We want to know at what biaxial strain in the (001) plane the strain normal to the plane of GaSb (zinc blende) comes to 1.6 %, give or take 0.2 %. To find out, we run PBE+SOC in VASP. You can pick from -2, -1, +1 and +2 %, and no other settings are possible for the runs.

The first setting is +1 %, which gives -0.9 %. A value that is too low has to be corrected, and because a crystal that is stretched in a plane usually gets thinner across it, the correction means going to -1 %. That run gives 0.9 %. A straight line through the last two runs reaches the target at about -1.8 %. The nearest setting available is -2 %, which gives 1.7 %. This value is close enough to the target, and we stop after three runs.